For SnAsSe3 (single layer), the strain along the line at right angles to a shortest lattice vector under uniaxial stress is varied until the film height reaches 3.551 Å within 0.008 Å. Each run is a PBEsol calculation in VASP. No values are stored for settings other than 0, +1.2, +2.4 and +4.8 %.

At 0 %, the starting run gives 3.525 Å. With the first run at an extreme setting and a result below the target, there is no room to go further out. The search continues with +1.2 % and obtains 3.556 Å.

Since this lies within the tolerance of the target, no further runs are needed. By interpolation, the setting for exactly 3.551 Å is about +1.01 %.